The aim here is to find the share of S replaced by Se at which PtS2 (single layer) has a maximum zone-centre vibration frequency of 322.46 cm⁻¹ to within 4.00 cm⁻¹. We address this with GFN1-xTB in tblite. Runs are available at 0, 25, 50, 75 and 100 % and at no other settings.

Beginning at 25 %, we find 313.43 cm⁻¹. This is too low, and a single run does not tell us which way to go, so we made a second run at 75 %. It gives 283.98 cm⁻¹. Following a straight line through the two most recent runs, we expect the target around 10 %. At 0 %, the nearest available setting, we obtain 324.60 cm⁻¹. This is within the tolerance of the target value, so the search ends here after three runs.